Among 9 sheets that contain fluorine, one with an ionisation energy of 5.410 eV is sought, within 0.080 eV. The ionisation energy comes from PBEsol runs in VASP, one candidate after the other.

The table lists the band gap of each candidate, taken from earlier calculations.

```
candidate  band gap (eV)
TlF                3.496
BiSbN2F2           1.802
ZnCdF4             3.864
ZrF2               1.559
SrBiTe2F           0.840
RbF                4.850
Zr3Cl2F4           1.265
BiAsN2F2           2.395
BiPN2F2            2.640
```

Among sheets that contain fluorine, a larger band gap has mostly gone with a higher ionisation energy in earlier results. The choice follows this trend.

Starting with SrBiTe2F gives 5.281 eV.

Too low. Next comes ZrF2, with a larger band gap of 1.559 eV. Result: 4.314 eV.

ZrF2 breaks the rule of thumb by moving away from the target. The band gap is not the only factor. The search continues from here. Since the value is too low, BiPN2F2 is tried next for its larger band gap of 2.640 eV. It gives 5.359 eV.

This is the crystal that was looked for, so the search ends.